Finding a target formation energy among crystals that contain iodine

Goal: pick, from 13 crystals that contain iodine, a crystal with a formation energy of -0.377 eV/atom within 0.060 eV/atom. The formation energy comes from PBEsol runs in Quantum ESPRESSO 7.5, one candidate at a time. We already know the mean nearest-neighbour distance of each candidate from earlier calculations, listed here.

```
candidate  structure  mean nearest-neighbour distance (Å)
CsRbSnI6       F-43m                               3.1344
Na4I3Br        Pm-3m                               3.1546
RbBaI3          Pnma                               3.4530
KNa3I4         Pm-3m                               3.2918
Cu6I3BrF2       P31m                               2.2644
Pt2IN          P-4m2                               2.2098
Cs2SnPbI6       P4/m                               3.2675
K2IBr         P4/mmm                               3.3879
RbPbI2Br      P4/mmm                               3.2780
PtI2          P2_1/c                               2.5949
SrIF        P6_3/mmc                               2.7744
ScP2S4I       P4/mmm                               2.4041
Mg4AsI5        P-62m                               2.7093
```

Among crystals that contain iodine, those with a larger mean nearest-neighbour distance mostly have a lower formation energy, according to earlier results. We use this to choose the next candidate. The first calculation, for K2IBr, returns a formation energy of -1.734 eV/atom. The result falls short of the target. We move to a smaller mean nearest-neighbour distance and take Mg4AsI5 (2.7093 Å), which yields -0.958 eV/atom. Below target. Next comes Cu6I3BrF2, with a smaller mean nearest-neighbour distance (2.2644 Å), and the result is -0.359 eV/atom. This crystal satisfies the target of -0.377 eV/atom within the tolerance, and the search closes after three runs.